The aim is to locate the strain along [010] under uniaxial stress for which the transverse strain of Al2InAs3 (C222) comes to 0.30 % within 0.07 %, using MACE-MPA-0+D3(BJ) in MACE. Keep in mind that the available settings are limited to -1.6, -0.8, +0.8 and +1.6 %.

Starting at -1.6 %, the calculation yields 0.67 %. At this point the result is too high. We know that a crystal that is stretched in one direction usually shrinks across it, so the search moves to +0.8 %, and that run gives -0.33 %. Following a linear estimate based on the last two runs, the target lies near -0.71 %. The nearest available choice, -0.8 %, gives 0.33 %. That is within the tolerance of the target, so the search stops here.

For reference, here are all the runs described above, in the order I made them:

| strain (%) | transverse strain (%) |
|---|---|
| -1.6 | 0.67 |
| 0.8 | -0.33 |
| -0.8 | 0.33 |